The search covers 13 crystals of three elements and looks for a minimum direct gap of 4.765 eV, allowing 0.100 eV. Candidates are calculated singly with vdW-DF-C09, using SIESTA.

The mean atomic mass of every candidate is already known and is listed in the table below.

```
candidate,structure,mean atomic mass (u)
ZnCd4Te5,Imm2,115
Zn2AsI,R3m,83
Mg2SiO4,spinel,20
Hf2CN4,P-3m1,61
Mo2TeS3,P3m1,69
YH2F,P4/mmm,27
SnPbO2,Cmc2_1,89
Zn2CdTe3,I-4m2,104
GaInN2,P3m1,53
Cs2HgSe,Heusler,136
ZrNF,half-Heusler,41
Al5As2P3,R3m,38
MoSnO5,P2_1/m,42
```

Among crystals of three elements, earlier results show that those with a higher mean atomic mass mostly have a smaller minimum direct gap. This guides the choice of the next candidate.

Starting the search, Cs2HgSe is calculated first and gives 2.042 eV.

With the last result too low, Hf2CN4 is chosen next for its lower mean atomic mass of 61 u. Its calculation gives 2.692 eV.

Since the result lies below the target, a crystal with a lower mean atomic mass is taken next: Mg2SiO4, at 20 u, which gives 4.761 eV.

This crystal satisfies the target within the tolerance, which ends the search after three runs.